Which biaxial strain in the (010) plane yields the wanted in-plane stress for TaNbP2 (Imm2)

Task: find the biaxial strain in the (010) plane at which the in-plane stress of TaNbP2 (Imm2) reaches −7.896 GPa, within 0.700 GPa. Calculations with PBE in VASP 6.6.1 answer this. The available settings are -2.4, -1.2, +1.2 and +2.4 %, and nothing in between can be run.

At +2.4 %, the first result is 7.039 GPa.

The value so far is too high. Since more stretching needs more tensile stress, the next setting is +1.2 %. It gives 3.680 GPa.

A straight line through the last two runs reaches the target near −2.9 %. The nearest available setting is −2.4 %, which gives −7.866 GPa.

That is within the tolerance of the target, so the search ends.